Using mBEEF in VASP 6.6.1, I calculate the effective hole mass of one candidate at a time until one of 10 crystals that contain silicon reaches 0.206 mₑ, within 0.050 mₑ.

Earlier calculations give the band gap of each candidate, listed in the table below.

```
candidate	band gap (eV)
CdSiAs2 (I-42d)	1.17
BaNa2SiTe4 (I-42m)	1.78
CdSiSbAs (I2_12_12_1)	0.62
Cd2SiSnP4 (I-4)	1.68
SiO2 (P4_12_12)	6.28
MgZnSi2Sb2As2 (C2)	0.91
BaNa2SiS4 (I-42m)	3.69
CdCu2SiSe2S2 (Fmm2)	1.22
CdSiSb2 (I-42d)	0.55
BaNa2SiSe4 (I-42m)	3.05
```

Earlier results on crystals that contain silicon link a larger band gap to a larger effective hole mass in most cases, and I rely on that when picking candidates. I begin the search with BaNa2SiSe4 and obtain an effective hole mass of 1.133 mₑ. Since the value is too high, I choose a crystal with a smaller band gap, namely CdSiSb2 at 0.55 eV. Its result is 0.092 mₑ. A linear estimate based on the last two results points to a band gap of about 0.82 eV. With 0.91 eV, MgZnSi2Sb2As2 is the closest candidate left. It gives 0.239 mₑ. So this is the crystal the search was after, and I stop here.